## Finding the pressure that gives MoP (WC type) the wanted minimum optical phonon frequency

The goal is a minimum optical phonon frequency of 429 cm⁻¹, within 1 cm⁻¹, for MoP (WC type). The setting to adjust is the pressure, and each run uses PBEsol in VASP. Runs can only be set up at the following settings: 0, 4, 6 and 8 GPa.

Starting at 0 GPa, the result is 410 cm⁻¹.

Since the starting setting was an extreme one and its result came out too low, the search can only move in one direction. Trying 4 GPa gives 421 cm⁻¹.

From a linear estimate based on the last two runs, the target lies near 6.9 GPa. The closest setting we can use is 6 GPa, giving 425 cm⁻¹.

Drawing a straight line through the last two results gives an estimate of about 8.0 GPa. We run at 8 GPa, the nearest available setting, and get 429 cm⁻¹.

This result lies within the tolerance, and the search ends here.